### Screening of crystals that contain lutetium for a target band gap

We sought, among 11 crystals that contain lutetium, a crystal with a band gap of 2.635 eV, within 0.100 eV. The band gap was calculated for one candidate at a time with PBE in VASP 6.6.1. Each candidate's volume per atom is already known from earlier calculations, and the values are tabulated as follows.

| candidate | volume per atom (Å³) |
|---|---|
| LuAlGaInO6 (Cm) | 11.9 |
| Ce2LuYO6 (Pm) | 14.6 |
| LuAl2BiO6 (P4/mmm) | 10.4 |
| LuSbPNF2 (Pmm2) | 16.7 |
| LaLuS3 (P2_1/m) | 24.7 |
| LuS (zinc blende) | 26.5 |
| Lu2GaInSe6 (P-3m1) | 28.8 |
| LaLuNb2O8 (I-4) | 13.3 |
| LuZr (P-6m2) | 26.0 |
| LuTaO4 (R-3m) | 11.3 |
| LuGa3O6 (R3) | 10.9 |

The choice of the next candidate draws on earlier results for crystals that contain lutetium, in which a larger volume per atom was mostly accompanied by a smaller band gap.

The calculation for Ce2LuYO6, the first candidate, gives 0.000 eV.

As the result falls short of the target, we turned to LuGa3O6, whose volume per atom is smaller (10.9 Å³). The calculated value is 2.648 eV.

The search thus ends with this crystal, whose value agrees with the target of 2.635 eV within the tolerance.